Selection of a crystal with a given defect formation energy from zinc vacancies

Target: defect formation energy of 2.1 eV, tolerance 0.2 eV. Candidates: 11 zinc vacancies. Method: PBEsol. Program: VASP. Calculations are made one candidate at a time.

The candidates and their outward shift of the neighbours, as obtained in earlier calculations:

| candidate | crystal structure | defect | mean outward shift of neighbours (Å) |
|---|---|---|---|
| Mg3Zn5Se4S4 | Pm | Zn vacancy (site 4 of 5), cell of 31 atoms | -0.01 |
| Zn2AgAu | Heusler | Zn vacancy, cell of 31 atoms | -0.08 |
| ZnGeAsP | R3m | Zn vacancy, cell of 27 atoms | -0.23 |
| Zn6Te3Se2S | Pm | Zn vacancy (site 3 of 6), cell of 23 atoms | -0.22 |
| Zn2CdO3 | P6_3mc | Zn vacancy (site 2 of 2), cell of 35 atoms | 0.34 |
| LiZn | CsCl type | Zn vacancy, cell of 31 atoms | -0.13 |
| Zn5Te3Se2 | R3m | Zn vacancy (site 1 of 5), cell of 29 atoms | -0.08 |
| Zn2Cd2TeSe2S | P3m1 | Zn vacancy (next to 3 S and 1 Se), cell of 31 atoms | 0.01 |
| MgZn3Te4 | I-42m | Zn vacancy (site 2 of 2), cell of 31 atoms | -0.19 |
| CaZn2P2 | C2/m | Zn vacancy, +1.5% biaxial strain in the (10-10) plane, cell of 29 atoms | 0.01 |
| Zn4SiGeO8 | I-4 | Zn vacancy, cell of 27 atoms | 0.09 |

For zinc vacancies, earlier results indicate that outward shift of the neighbours and defect formation energy mostly rise together: a larger outward shift of the neighbours goes with a higher defect formation energy. This relation is used to select candidates. For the Zn vacancy in Zn2CdO3, the first crystal calculated, the defect formation energy comes out as 5.3 eV. To lower the result, the Zn vacancy in CaZn2P2 is chosen, whose outward shift of the neighbours is smaller (0.01 Å). Its value is 2.2 eV. The Zn vacancy in CaZn2P2 meets the target with 2.2 eV. The search required two runs.